At which share of O replaced by S does the lattice parameter b of Li4GeO4 (Cmcm) reach 9.1926 Å, within 0.0900 Å? Calculations with PBE in ABINIT 10.8.3 answer this. The available runs use 0, 12.5, 50, 75 and 100 %, and nothing lies in between.

We start at 75 % and obtain 8.7915 Å. The result lies below the target, and one run leaves the direction open. We therefore calculate at 100 % and find 9.1657 Å. With this value inside the tolerance, no further run is needed.